Which of 12 crystals of space group Cm has a band gap of 0.23 eV, within 0.01 eV? The band gap is calculated with PBEsol+D3 in GPAW 26.7.0, one candidate at a time. The crystal structures had been relaxed beforehand with PBE+D3(BJ). Already available for all candidates is the mean atomic mass:

| candidate | mean atomic mass (u) |
|---|---|
| Se3S5 | 50 |
| As4P3Br3 | 63 |
| Bi3SbTe6 | 151 |
| Bi2Sb2Te3Se3 | 128 |
| GaIn3Se4 | 91 |
| BiSb3Te5Se | 129 |
| InBi2SbTe6 | 142 |
| In2SeS | 85 |
| In4TeSe2S | 97 |
| SiGeP2 | 41 |
| In6Te2Se3S | 101 |
| InSb3Te5Se | 120 |

For crystals of space group Cm, a higher mean atomic mass has mostly been found together with a smaller band gap in earlier results. The next candidate was selected on this basis.

The first candidate is InBi2SbTe6. Its band gap comes out as 0.00 eV.

To raise the value, In2SeS is calculated (mean atomic mass 85 u, lower): 0.43 eV.

The target corresponds, by a straight line through the two latest results, to a mean atomic mass of about 112 u. InSb3Te5Se is closest at 120 u. It gives 0.00 eV.

Linear estimate: mean atomic mass about 101 u. The closest remaining candidate is In6Te2Se3S, at 101 u. Result: 0.20 eV.

A straight line through the last two results puts the target at a mean atomic mass of about 98 u. Of those left, In4TeSe2S comes nearest (97 u) and gives 0.15 eV.

The result for In4TeSe2S moved away from the target, against the rule of thumb. The mean atomic mass is therefore not all that counts. The search is continued. Since the result is too low, GaIn3Se4 follows, its mean atomic mass being lower at 91 u. It gives 0.24 eV.

This matches the target within the tolerance, and the search ends with this crystal.